For Zr3MoN4 (Cmmm), the task is to tune the pressure until the density is 7.713 g/cm³ to within 0.020 g/cm³. The calculations were done with r2SCAN in the unnamed plane-wave code. The calculations can only be done at 0, 3, 6 and 12 GPa. Any answer has to come from that set.

The first run, at 0 GPa, gives 7.644 g/cm³.
The value so far is too low. Since pressure raises the density, the next setting to try is 6 GPa, which gave 7.806 g/cm³.
From the last two runs, a linear estimate gives about 2.6 GPa. The next run is at 3 GPa, the closest setting available, and it gives 7.727 g/cm³.
That's within the tolerance, so the search is done.